Finding the pressure at which CaLiAlAg (F-43m) reaches a chosen volume per atom

For CaLiAlAg (F-43m), the question is what pressure gives a volume per atom of 17.716 Å³, within 0.100 Å³. Runs at different settings were calculated in VASP with PBEsol. It should be kept in mind that runs are possible only at 0, 2.5, 5, 7.5 and 10 GPa.

The search starts at 0 GPa, where the result is 19.282 Å³. The current result is too high. From physics it is known that pressure lowers the volume per atom. Following this, the next run used 2.5 GPa and gave 18.379 Å³.

From the last two runs, a straight line would reach the target near 4.3 GPa. Since the nearest available setting is 5 GPa, the next run uses it and gives 17.658 Å³. This is within the tolerance of the target, so the search ends here.